The aim was a longitudinal speed of sound of 5.77 km/s for Si3Ge5 (P-43m), within 0.03 km/s, by varying the share of Si replaced by C. Calculations used GFN1-xTB in tblite. Only 0, 33.3, 66.7 and 100 % are available as settings for the runs.

At 100 %, the result is 6.27 km/s. The first run, at one end of the range of settings, gave a value above the target. All remaining settings lay on one side of it. We therefore ran 66.7 % next, which gave 5.76 km/s.

This is within the tolerance, and the search ends. Interpolated between runs, 5.77 km/s is reached at about 67.4 %.